Among 12 crystals that contain silicon, which one reaches an elastic constant C13 of 47.9 GPa within 4.0 GPa? SevenNet-l3i5 calculations in SevenNet 0.13.0 test one candidate at a time.

From earlier calculations, the candidates have the following values of volume per atom:

```
candidate,volume per atom (Å³)
Co3PtSi4 (R3),11.8
SiO2 (P4_12_12),15.4
CoNiW2Si2 (R-3m),14.6
TiCo6SiGe5 (P6mm),12.8
CoPt2Si6 (P-3m1),14.8
SiGe2Sn3 (P3m1),28.8
Zr2TiSiO8 (I-4m2),12.0
Ru4SiGe3 (R3),14.4
Si3N4 (P6_3/m),10.6
GdPdRuSi2 (I-4m2),17.1
HfSi4C5 (I-4),11.3
Cd2SiSnP4 (I-4),23.9
```

The search is guided by a trend seen in earlier results for crystals that contain silicon: where the volume per atom is larger, the elastic constant C13 is mostly lower. Starting with Si3N4, the result is 105.4 GPa. To lower the result, a crystal with a larger volume per atom is taken: GdPdRuSi2 (17.1 Å³). Its result is 115.8 GPa. For GdPdRuSi2, the result moved the wrong way. The volume per atom is therefore not the only guide. Since the value lies above the target, Cd2SiSnP4 is chosen next for its larger volume per atom of 23.9 Å³. It yields 46.7 GPa. This is the crystal that was looked for, and the search stops here.